At which biaxial strain in the (110) plane does the band gap of GaN (zinc blende) reach 2.211 eV, within 0.003 eV? Calculations with r2SCAN in VASP can answer this. Runs were possible at a fixed set of settings only. These were -3, -2, -1 and 0 %.

The search begins at -2 %, with a result of 2.203 eV. That is too low. One run does not show which way to go, so we try -1 %. It gives 2.174 eV. The value moved away from the target. The next run is at -3 %, in the other direction. The result is 2.210 eV. This is close enough to the target of 2.211 eV. The search stops after three runs.